### Finding the biaxial strain in the (110) plane that gives NiO (rock salt) the wanted in-plane stress

We want the biaxial strain in the (110) plane at which NiO (rock salt) has an in-plane stress of −1.45 GPa, within 0.30 GPa. The calculations for this are done with PBE in GPAW 26.7.0. The available settings are -1.6, -0.8, +0.8 and +1.6 %, and runs can only be done at these values.

At +1.6 %, the first calculation gives 3.54 GPa. The value so far is too high. Since more stretching needs more tensile stress, the next run uses +0.8 %, and it gives 1.80 GPa.

With a straight line through the two latest results, we expect the target near −0.69 %. The nearest setting we have is −0.8 %, and there we get −1.65 GPa. We have hit the target of −1.45 GPa closely enough, so no more runs are needed. In total the search took three runs.